# Finding the biaxial strain in the (001) plane that gives SiGe (Imm2) the wanted strain normal to the plane

This section looks for the biaxial strain in the (001) plane that brings the strain normal to the plane of SiGe (Imm2) to -0.713 % within 0.100 %. Each run is a GFN1-xTB calculation in tblite. You can pick from -2, -1, +1 and +2 %, and no other settings are possible for the runs.

At +2 %, our first calculation gives -1.308 %. The result so far is too low. Since a crystal that is stretched in a plane usually gets thinner across it, the next run uses +1 %, which gives -0.681 %. That is close enough to -0.713 %, and the search ends after two runs. For the record, interpolation between runs gives about +1.05 % for exactly -0.713 %.